# Finding the share of W replaced by Cr at which TaWN2 (P-6m2) reaches a target lattice parameter c

This section asks which share of W replaced by Cr gives TaWN2 (P-6m2) a lattice parameter c of 5.598 Å, within 0.020 Å, and answers it with PBEsol calculations in VASP 6.6.1. Calculations can be done at 0, 25, 50, 75 and 100 % and at no other setting.

The search begins at 25 %, with a result of 5.669 Å. The value is too high. Since a single run does not show the direction, a second one follows at 0 % and gives 5.739 Å. By a linear estimate from the last two runs, the target lies at about 50 %. The next run is at 50 %, the nearest available setting, and gives 5.591 Å. With this value the target of 5.598 Å is met, and no further run is needed.